Calculations with PBE, carried out in CP2K 2026.2, are used to find the biaxial strain in the (110) plane at which ZnIn4CdO8 (F-43m) has a band gap of 1.08 eV, to within 0.01 eV. Before these calculations, the structures were relaxed with PBEsol. At settings other than -1, 0, +1 and +2 %, no runs could be done.

A first run is made at 0 %. It gives 1.17 eV. The result exceeds the target, and one run alone does not show which way the setting should change. A second run at -1 % gives 1.18 eV. The result moved away from the target. A run on the other side, at +2 %, yields 0.99 eV. A straight line through the last two runs reaches the target at about +0.6 %. The nearest available setting is +1 %, which gives 1.08 eV. This result is close enough to the target of 1.08 eV, so the search stops here, after four runs in total.